For La2Zr2O7 (Fd-3m), the question is which strain along [001] under uniaxial stress yields a minimum direct gap of 3.74 eV, within 0.01 eV. The answer is sought through LDA calculations performed with CP2K. All calculations start from geometries previously relaxed with PBEsol. Results can be obtained at -2.4, -1.6, -0.8 and 0 %. Intermediate or additional settings are not available.

The first run, at -2.4 %, gives 3.68 eV. An extreme setting was used for the first run, and the resulting value fell short of the target. The remaining settings all lie on one side of it. Of these, -0.8 % came next and gave 3.80 eV. The straight line through the previous two results meets the target at about -1.60 %. Taking the nearest available setting, -1.6 %, the value obtained is 3.74 eV. This meets the target within the tolerance. The search concludes after three runs.